At which pressure does the density of states near the Fermi level of Ti2O (CdI2 type) reach 1.893 states/eV per atom, within 0.007 states/eV per atom? This section answers the question with GFN1-xTB calculations in tblite. Calculations are available at 0, 2, 4 and 6 GPa and at no other settings.

As a starting point, we take 0 GPa. The result is 2.029 states/eV per atom.

The first run used a setting at one end of the range, and its value came out too high. Only settings on one side remain, so the next run uses 2 GPa. It gives 1.980 states/eV per atom.

Following a straight line through the last two points, the target should lie near 5.6 GPa. So the next run is at 6 GPa, the closest setting, and gives 1.892 states/eV per atom.

That is close enough to 1.893 states/eV per atom, and no further runs are needed.